This page tracks a search for the strain along [001] under uniaxial stress that brings the mean nearest-neighbour distance of MoSiGe (I4mm) to 2.601 Å within 0.001 Å, with each run done in MACE at the MACE-MPA-0 level. Only the settings -1.5, -0.75, 0, +0.75 and +1.5 % are available for runs, so the search is limited to these.

The first run, at 0 %, gives 2.621 Å. Our current value is too high. Physics points the way here: stretching a crystal usually moves its atoms apart. Following that, we moved to −1.5 % and obtained 2.601 Å. With 2.601 Å at −1.5 %, the target of 2.601 Å is met, and the search ends after two runs.